We need the thickness of a film with (110) faces that brings the mean nearest-neighbour distance of AlCuS2 (I-42d) to 2.2267 Å, within 0.0010 Å. Runs are made with PBE in GPAW. Results can be obtained only for 3.8, 5.7, 7.5 and 9.4 Å.

At 7.5 Å, the first calculation gives 2.2398 Å.

That is too high. One run does not show which way to go, so a second run is made at 3.8 Å. It gives 2.2263 Å. This is within the tolerance. The search ends after two runs.